# Adjusting the biaxial strain in the (001) plane to bring ZnSiN2 (P2_1/c) to a target minimum direct gap

Aim: find the biaxial strain in the (001) plane at which ZnSiN2 (P2_1/c) has a minimum direct gap of 3.15 eV (tolerance 0.01 eV). Method: PBE, run in GPAW. Calculations are limited to the settings -1.5, -1, -0.5 and 0 %.

The first calculation, at −1.5 %, comes out at 3.25 eV. An end setting was used first and its value is too high. Only one side is left to search, and −1 % comes next, with 3.22 eV. The last two runs, joined by a straight line, meet the target at roughly +0.17 %. Using 0 %, the nearest available, gives 3.15 eV. Inside the tolerance, so search finished. Total: three runs.